For Al5GaAs6 (Pmm2), the biaxial strain in the (001) plane is sought at which the density equals 4.15 g/cm³, with a tolerance of 0.01 g/cm³. The values are obtained from calculations with GFN1-xTB in tblite. For this purpose, computations are limited to the values -1.2, 0, +1.2 and +2.4 %.

The starting point is 0 %, which gives 4.11 g/cm³. The result so far is too low. The relation that stretching a crystal usually lowers its density determines the side on which the search continues, and the calculation at −1.2 % yields 4.15 g/cm³. This agrees with the target within the tolerance, so no further calculation is required.